For 11 crystals that contain zirconium I look for a formation energy of -1.47 eV/atom, allowing 0.07 eV/atom. The formation energy is calculated in Quantum ESPRESSO with PBE, one candidate after another.

For each candidate, the table gives its volume per atom from earlier calculations.

| candidate | structure | volume per atom (Å³) |
|---|---|---|
| ZrTiGe2O6 | P4/mmm | 12.98 |
| ZrInFeAu | P4mm | 18.35 |
| Zr4Si3Ge | P2/m | 18.60 |
| ZrGeO4 | P-4m2 | 11.03 |
| Zr3BiN | Cmcm | 19.19 |
| Zr3Ni2PdSi3 | P3m1 | 17.65 |
| ZrHfSi4 | Amm2 | 16.61 |
| ZrGeO4 | P2_1/c | 11.35 |
| Zr3VB4 | Pm | 12.49 |
| Zr2TiSnS8 | C2/m | 23.36 |
| Zr2NbN3 | Cmmm | 11.68 |

I choose candidates with the help of earlier results for crystals that contain zirconium: in these, the volume per atom and the formation energy mostly rise together, so a larger volume per atom points to a higher formation energy.

I start with Zr3Ni2PdSi3 and obtain -0.46 eV/atom. That is too high, so I turn to a crystal with a smaller volume per atom: Zr3VB4, whose volume per atom is 12.49 Å³. It gives -0.66 eV/atom. The value exceeds the target. Next comes ZrGeO4 (P-4m2), with a smaller volume per atom of 11.03 Å³, and it gives -2.24 eV/atom. A linear estimate from the last two results places the target near a volume per atom of 11.74 Å³. The closest remaining candidate is Zr2NbN3 (11.68 Å³). It gives -1.50 eV/atom. With this result the crystal matches the target, and I stop.